For ZnCdF4 (Cmmm), the lattice parameter b is to be brought to 6.66 Å within 0.01 Å by choosing the pressure. Runs use PBEsol+D3 in SIESTA 5.4.2. No setting other than 0, 3, 6, 9 and 12 GPa can be run.

The search begins at 6 GPa, which gives 6.78 Å. 12 GPa is tried next because the value so far is too high and pressure usually shortens the lattice parameters. The result is 6.65 Å. This lies close enough to the target of 6.66 Å, and the search stops after two runs.